This section determines the pressure at which the minimum direct gap of ScAgSe2 (P-3m1) equals 1.12 eV to within 0.02 eV, using r2SCAN calculations in the unnamed code. Within the present scheme, calculations are possible exclusively at -2, -1, 0, 0.3, 0.7, 1.5, 3, 5, 7.5 and 10 GPa.

A first calculation at 0 GPa gives 1.51 eV. As the result is too high and its dependence on the setting is not yet known, a second run follows at 1.5 GPa, which yields 1.45 eV. Linear estimation from the last two results places the target near 9.75 GPa. The closest setting available is 10 GPa, where the value is 1.12 eV. The result is within the tolerance, so the search is complete after three runs.